Adjusting biaxial strain in the (110) plane to bring Rb2CaH4 (I4/mmm) to a target mean nearest-neighbour distance

Question: at which biaxial strain in the (110) plane does the mean nearest-neighbour distance of Rb2CaH4 (I4/mmm) reach 2.4129 Å, within 0.0030 Å? I answer it with PET-MAD-S 1.6 calculations in UPET. My calculations are restricted to -3, -2, -1 and 0 %, so the answer has to come from those runs.

At 0 % the first run gives 2.4485 Å. The value so far is too high. Since stretching a crystal usually moves its atoms apart, I moved to -2 %, which gives 2.4130 Å. This is close enough to 2.4129 Å, and the search ends.